Which of 10 films with (010) faces reaches an electron affinity of 4.7 eV, within 0.1 eV? To answer this, the electron affinity is computed with PBE+D3(BJ) in SIESTA for one candidate at a time. A prior relaxation with PBEsol provided the crystal structures on which these calculations are based.

Each candidate's band gap has been calculated before, and the table below summarizes these results.

| candidate | crystal structure | film | band gap (eV) |
|---|---|---|---|
| Al4AsP3(010) | Cm | 3.9 Å | 2.18 |
| AlIn2P3(010) | Imm2 | 12.2 Å | 1.31 |
| SiGeSnN4(010) | P2_1/m | 7.8 Å | 0.27 |
| MgZn2CdO4(010) | Cm | 6.6 Å | 1.60 |
| La2S2O(010) | Pnma | 8.1 Å | 2.21 |
| LiAuTe4(010) | P2/c | 13.1 Å | 0.43 |
| AlGa2As3(010) | Cm | 18.1 Å | 0.96 |
| ZnCdHg4Se6(010) | Cm | 19.2 Å | 0.51 |
| GaIn4AsP4(010) | Cm | 8.2 Å | 1.29 |
| CsPbBr3(010) | Pnma | 6.8 Å | 3.51 |

The choice is guided by earlier results for films with (010) faces, where the electron affinity is mostly smaller when the band gap is larger.

For Al4AsP3(010), the first crystal calculated, the electron affinity is 3.6 eV.

Since the result lies below the target, a crystal with a smaller band gap is taken next: AlGa2As3(010), at 0.96 eV, which gives 4.0 eV.

This is too low, so the next candidate should have a smaller band gap. The choice is SiGeSnN4(010), whose band gap is 0.27 eV, and it gives 5.2 eV.

Drawing a straight line through the two most recent results places the target near a band gap of 0.56 eV. The nearest remaining crystal is ZnCdHg4Se6(010), at 0.51 eV, which yields 4.9 eV.

The search ends here without a match. Taken together, the results so far and the rule that guided the search place the wanted crystal at a band gap between 0.51 eV and 0.96 eV, yet none of the untried candidates falls in that range. The closest result came from ZnCdHg4Se6(010), at 4.9 eV.